## The thickness of a film with (001) faces at which HfC (rock salt) reaches a desired mean nearest-neighbour distance

This search asks which thickness of a film with (001) faces gives HfC (rock salt) a mean nearest-neighbour distance of 2.2742 Å, to within 0.0006 Å. Each step is a PET-OMat-S calculation in UPET. We can compute the crystal only at 7, 9.3, 11.6 and 13.9 Å.

We start at 7 Å and obtain 2.2708 Å. The search starts at an extreme setting, and the value there is too low. That leaves only one direction to go. Setting 11.6 Å comes next and yields 2.2801 Å. Since the runs at 7 Å and 11.6 Å bracket the target, the next one goes to 9.3 Å, which yields 2.2742 Å. This result lies close enough to the target of 2.2742 Å, and the search ends after three runs.